For BAs (zinc blende), the shear strain between [110] and [001] is varied until the band gap reaches 1.29 eV within 0.01 eV. Each run is an r2SCAN calculation in VASP. No values are stored for settings other than 0, +1.12, +2.25 and +3.38 %.

The search opens with a run at 0 %, which gives 1.38 eV.
A first run at the edge of the range gave a value that was too high. Because settings remain on one side only, +2.25 % is tried next. It gives 1.27 eV.
The runs at 0 % and +2.25 % enclose the target. At +1.12 %, between them, the result is 1.33 eV.
Although the target of 1.29 eV lies between the results for +1.12 % and +2.25 %, no available setting reaches it within the tolerance. These two settings are neighbours. The closest result belongs to +2.25 %, at 1.27 eV, and interpolating linearly gives about +1.9 % for the target.